Among 10 crystals that contain yttrium, one with an effective electron mass of 0.28 mₑ within 0.01 mₑ is the goal. We compute the effective electron mass candidate by candidate with r2SCAN in the unnamed code. For each candidate, earlier calculations already provide the minimum direct gap. The following table summarises these values.

```
candidate  structure  minimum direct gap (eV)
YAl2InO6          Cm                      3.5
YGaN2          P-4m2                      2.1
Y2Sc5InN8     P4/mmm                      0.6
YGaO3            R32                      4.0
YAlN2           P3m1                      3.0
Y3Sc2InN6       P3m1                      1.5
YNbO4           P2_1                      3.4
YAl2BiO6         R32                      3.2
YAlBN3          P3m1                      2.3
YSc3AlN5         R3m                      1.5
```

Earlier results for crystals that contain yttrium show that those with a larger minimum direct gap mostly have a larger effective electron mass, and this guides the choice of the next candidate. We begin with YNbO4 and obtain 1.77 mₑ. Too high, so we pick a crystal with a smaller minimum direct gap. The choice is Y2Sc5InN8, at 0.6 eV, which gives 0.28 mₑ. This matches the target of 0.28 mₑ, and the search stops after two runs.